This search uses PET-OMat-S in UPET 0.3.1 to find the biaxial strain in the (0001) plane at which ZrVWC2 (R3m) reaches a density of 9.614 g/cm³ within 0.020 g/cm³. Only a fixed set of settings is available for the runs, namely -1.2, 0, +1.2 and +2.4 %.

At 0 %, the starting point, the calculation yields 9.459 g/cm³. The result so far is too low. Since stretching a crystal usually lowers its density, the next setting should lie on the side that corrects this, so we ran -1.2 %, which gave 9.604 g/cm³. This meets the target within the tolerance, and the search stops here. All together, two runs were made.